Finding the biaxial strain in the (110) plane that gives CuAg3I4 (P-43m) a chosen mean nearest-neighbour distance

Our question: at what biaxial strain in the (110) plane does the mean nearest-neighbour distance of CuAg3I4 (P-43m) reach 2.7596 Å, within 0.0009 Å? We answer it with GFN1-xTB calculations in tblite 0.8.0. Runs are possible at 0, +0.8, +1.6 and +2.4 %, and at no other setting.

Run one, at 0 %, gives 2.7534 Å. So far the value is too low. Since stretching a crystal usually moves its atoms apart, the search moves to +1.6 %. That run gives 2.7650 Å. From a straight line through the last two results, we expect the target near +0.86 %. The nearest setting on offer is +0.8 %. There we get 2.7595 Å. That is within the tolerance, so the search ends.